## Screening crystals that contain barium for a target formation energy

Among 12 crystals that contain barium, one with a formation energy of -1.90 eV/atom ± 0.09 eV/atom is sought. Each candidate is calculated in turn, using PBEsol in VASP.

The table below lists the volume per atom of every candidate, taken from earlier calculations.

```
candidate    structure  volume per atom (Å³)
Ba2HfVS6         P-3m1                 22.30
KBa2Nb3O9        P-3m1                 13.23
BaSrMn2O6       P4/mmm                 11.37
Ba2AuSbSe4        Pmmm                 30.05
BaTi3Pb2O9        Cmmm                 12.26
BaO2              Cmcm                 20.58
BaHg2Si2Se7         Pc                 28.95
BaSrIn2As2          Pm                 30.49
BaAlGaO3F2       P-62c                 12.99
Ba2FeCoO6        Fm-3m                 11.84
BaSrPb2O6       P4/mmm                 15.48
BaMoP2O8         P-3m1                 14.50
```

Earlier results for crystals that contain barium show that those with a larger volume per atom mostly have a higher formation energy. This guides the choice of candidates.

First candidate: Ba2AuSbSe4. Its formation energy is -0.88 eV/atom.

Above target. BaO2, whose volume per atom is smaller at 20.58 Å³, gives -1.90 eV/atom.

This is the crystal that was sought. The search ends.